Finding the pressure that gives CaCuSO (Pmmm) the wanted mean nearest-neighbour distance

We want to find the pressure at which CaCuSO (Pmmm) has a mean nearest-neighbour distance of 2.19 Å, give or take 0.01 Å. To find it, we run PBE in VASP 6.6.1. Runs exist for 0, 5, 10, 15 and 20 GPa. Those are the only settings we can pick from.

We start at 0 GPa and get 2.26 Å. The current value is too high. It is known that pressure usually brings the atoms closer together. Following that, the next setting is 5 GPa, with a result of 2.24 Å. Right direction, not far enough. So we continue to 10 GPa and get 2.22 Å.

That step went the right way, but not far enough, so we go further, to 15 GPa. It gives 2.21 Å. A straight line through the last two results hits the target at roughly 25.0 GPa. The nearest setting to that is 20 GPa, which gives 2.19 Å. Since this is within the tolerance of the target value, there is no need for another run.